Finding the strain along [001] under uniaxial stress that gives BaZrO3 (cubic perovskite) a chosen volume per atom

We look for the strain along [001] under uniaxial stress that brings the volume per atom of BaZrO3 (cubic perovskite) to 15.21 Å³, allowing a tolerance of 0.02 Å³. The calculations use MACE-MPA-0 in MACE 0.3.16. Calculations are available only at -2.4, -1.2, 0, +1.2 and +2.4 %, so the answer has to be one of these settings.

Starting at -1.2 %, we find 15.32 Å³. With the value too high, the relevant fact is that stretching a crystal usually gives it more volume. Accordingly the next run uses -2.4 %, giving 15.22 Å³. This is within the tolerance, so the search ends here.